We looked for a minimum direct gap of 1.75 eV, within 0.08 eV, among 9 crystals of space group P3m1 that contain sulfur. One candidate at a time was calculated with r2SCAN0 in VASP. The geometries come from an earlier relaxation with PBE. The mean atomic mass of each candidate is already known and is listed below.

\begin{tabular}{lr}
\hline
candidate & mean atomic mass (u) \\
\hline
Zn6SeS5 & 52.6 \\
Cd8Te3Se4S & 101.9 \\
Zn3CdSe2S2 & 66.3 \\
MgZn2S3 & 41.9 \\
RbLiSO & 35.1 \\
Cd3TeSeS & 96.0 \\
NaLiSO & 19.5 \\
Zn3TeSeS & 72.5 \\
CsLiSO & 47.0 \\
\hline
\end{tabular}

Earlier results for crystals of space group P3m1 that contain sulfur show that those with a higher mean atomic mass mostly have a smaller minimum direct gap. This trend guides the choice of candidates. We started with Zn3CdSe2S2, which gave 2.76 eV. Since the value was above the target, we chose a crystal with a higher mean atomic mass. The choice was Cd3TeSeS, at 96.0 u, which gave 1.72 eV. It is therefore the crystal that was looked for. The search required two runs.